Finding a target effective electron mass among crystals that contain scandium

The question was which of 9 crystals that contain scandium had an effective electron mass of 0.505 mₑ, within 0.030 mₑ. It was answered by r2SCAN calculations in GPAW, one candidate after another.

Values of the band gap were available from earlier calculations for all candidates. They are collected in the table below.

| candidate | band gap (eV) |
|---|---|
| La2ScTaO7 (Cmmm) | 3.11 |
| YSc3Al2N6 (Cm) | 2.74 |
| ScAlIn2N4 (C2/m) | 2.01 |
| ScGaCu2O4 (P-3m1) | 1.31 |
| YSc2In2N5 (C2/c) | 1.94 |
| YScO3 (P3m1) | 4.13 |
| Sc5InN6 (Cmmm) | 0.74 |
| ScAlAs2 (P3m1) | 1.87 |
| Sc3InB2N6 (C2) | 0.93 |

Among crystals that contain scandium, a larger band gap mostly went with a larger effective electron mass in earlier results, and the search made use of this.

The search began with Sc5InN6, whose effective electron mass came out as 0.311 mₑ.

This was too low, so a crystal with a larger band gap came next: Sc3InB2N6, with a band gap of 0.93 eV. It gave 0.438 mₑ.

Since the value was too low, ScGaCu2O4 was calculated next, as its band gap of 1.31 eV was larger. The result was 0.486 mₑ.

The value was within the tolerance, so this crystal was taken as the result of the search.